# Looking through crystals that contain lead for a wanted formation energy

Aim: among 10 crystals that contain lead, find one with a formation energy of -1.715 eV/atom (tolerance 0.100 eV/atom). Each candidate is calculated in turn with LAK, using VASP. The mean atomic mass of each candidate is already known:

| candidate | mean atomic mass (u) |
|---|---|
| CsPbF3 (R3c) | 79.4 |
| Al2Pb (CdI2 type) | 87.1 |
| CsPbBr3 (Pnma) | 116.0 |
| TiSnPb2O6 (P4/mmm) | 67.7 |
| Ge3Sn3Pb4 (Imm2) | 140.3 |
| CaHf2PbO6 (Pmm2) | 70.0 |
| WPb2TeO8 (I-4) | 71.2 |
| SnPbBiSbCl2O4 (Cm) | 79.2 |
| Na2MgPb (P6_3/mmc) | 69.4 |
| SiGe2Pb (I-42d) | 95.1 |

Guide for the search: among crystals that contain lead, the mean atomic mass and the formation energy have mostly risen together in earlier results, a higher mean atomic mass going with a higher formation energy. Run 1: SiGe2Pb, with a formation energy of 0.175 eV/atom. The value is too high, so the next pick has a lower mean atomic mass. TiSnPb2O6, with 67.7 u, gives -2.189 eV/atom. The last two results, joined by a straight line, meet the target at a mean atomic mass of about 73.2 u. Of the remaining crystals, WPb2TeO8 (71.2 u) is closest. It gives -1.768 eV/atom. WPb2TeO8 gives -1.768 eV/atom, close enough to -1.715 eV/atom. Stopping here, three runs in all.